The biaxial strain in the (0001) plane at which MgZnO2 (R3m) has the wanted volume per atom

Which biaxial strain in the (0001) plane puts the volume per atom of MgZnO2 (R3m) at 12.049 Å³, within 0.040 Å³? Calculations with PBE in VASP settle it. Runs are only available at -4.5, -3, -1.5 and 0 %.

First run at 0 %, result 12.279 Å³.

Stretching a crystal usually gives it more volume. With the current value too high, that points to -3 %, and the run there gives 11.796 Å³.

A straight line through the last two runs reaches the target at about -1.4 %. The nearest available setting is -1.5 %, which gives 12.036 Å³.

This is within the tolerance, and the search is done.

All runs, in the order they were made:

| strain (%) | volume per atom (Å³) |
|---|---|
| 0 | 12.279 |
| -3 | 11.796 |
| -1.5 | 12.036 |